Searching among crystals that contain lead for a target elastic constant C13

The aim is to find which of 9 crystals that contain lead has an elastic constant C13 of 79 GPa within 2 GPa. Calculations with MACE-MPA-0 in MACE 0.3.16 treat the candidates one after the other. Earlier calculations give the following values of mean nearest-neighbour distance for the candidates.

| candidate | mean nearest-neighbour distance (Å) |
|---|---|
| RbLaPb2O6 (P4/mmm) | 2.3128 |
| Rh3Pb2Te2 (R-3m) | 2.7301 |
| CdPbTeSe (R3m) | 3.0128 |
| PbBiSbO6 (P312) | 2.1042 |
| CdPbSe2 (R-3m) | 2.9439 |
| CaZrTiPbO6 (P4mm) | 2.0631 |
| Rb6PbO5 (I4mm) | 2.5358 |
| CaPbSb4O12 (P-31m) | 2.0750 |
| BaAl2PbO6 (P4/mmm) | 2.0859 |

The choice of candidates follows a trend seen in earlier results for crystals that contain lead. In these, a larger mean nearest-neighbour distance usually comes with a lower elastic constant C13.

Our first calculation, for Rh3Pb2Te2, gives 46 GPa. A smaller mean nearest-neighbour distance should raise the result, so we calculate RbLaPb2O6, with 2.3128 Å, and find 63 GPa. The value falls short of the target. We therefore choose CaZrTiPbO6, whose mean nearest-neighbour distance is smaller at 2.0631 Å, and obtain 79 GPa. CaZrTiPbO6 gives 79 GPa, within the tolerance, so the search stops here after three runs.